This section finds the pressure that gives Cu5Au5Sn2 (P2) a density of 13.240 g/cm³, within 0.050 g/cm³. All runs used HSE06 as implemented in the unnamed plane-wave code. Only 0, 2.5, 5, 7.5 and 10 GPa are available as settings for the runs.

Starting at 2.5 GPa, we obtain 13.532 g/cm³. The current result is too high. Because pressure raises the density, the search moved to 0 GPa, which gave 13.265 g/cm³. This is within the tolerance, and the search ends.